A chosen mean nearest-neighbour distance for NiCuPtMo9 (P4mm), reached by varying the biaxial strain in the (001) plane

At which biaxial strain in the (001) plane does the mean nearest-neighbour distance of NiCuPtMo9 (P4mm) reach 2.7023 Å, within 0.0004 Å? Calculations with PBEsol in VASP should answer this. The choice is limited to 0, +0.8, +1.6 and +2.4 %. Settings in between can't be run.

The first run, at 0 %, gives 2.7106 Å. Too high on the first run, at the edge of the range. Only one direction is left to search. With +1.6 %, the result is 2.7071 Å. The direction is right but the step was too short. Going further, to +2.4 %, gives 2.7025 Å. That matches 2.7023 Å within the tolerance, so no more runs are needed.